### Locating a wanted lattice parameter a among crystals of space group Pm-3n

To find a lattice parameter a of 5.33 Å, within 0.03 Å, among 14 crystals of space group Pm-3n, we evaluate the candidates one at a time with SevenNet-l3i5 in SevenNet 0.13.0.

We already know the mean atomic mass of every candidate and list it below.

| candidate | mean atomic mass (u) |
|---|---|
| VPb3 | 168 |
| V3Ge | 56 |
| Mn3Ga | 59 |
| PtMo3 | 121 |
| Nb3Ga | 87 |
| Cr3Pt | 88 |
| W | 184 |
| V3Si | 45 |
| Nb3In | 98 |
| Mo3Si | 79 |
| Ta3Sn | 165 |
| Nb3Al | 76 |
| ReW3 | 184 |
| V3As | 57 |

The search draws on a trend among crystals of space group Pm-3n: in earlier results, those with a higher mean atomic mass mostly show a larger lattice parameter a.

We begin with Nb3Ga and obtain 5.20 Å.

The value lies below the target, and Nb3In, with a higher mean atomic mass of 98 u, comes next. The calculation yields 5.34 Å.

This matches the target of 5.33 Å, and the search stops after two runs.